For Fe7Co5Ni2 (P2/m), we vary the biaxial strain in the (001) plane and calculate the density with EAM in LAMMPS until it meets 8.24 g/cm³, within 0.01 g/cm³. We can run calculations only at -1, 0, +1 and +2 %.

We start at 0 % and obtain 8.34 g/cm³.

The current result is too high, and stretching a crystal usually lowers its density. The next run therefore uses +2 % and yields 8.24 g/cm³.

The result matches the target of 8.24 g/cm³ within the tolerance, and the search stops after two runs.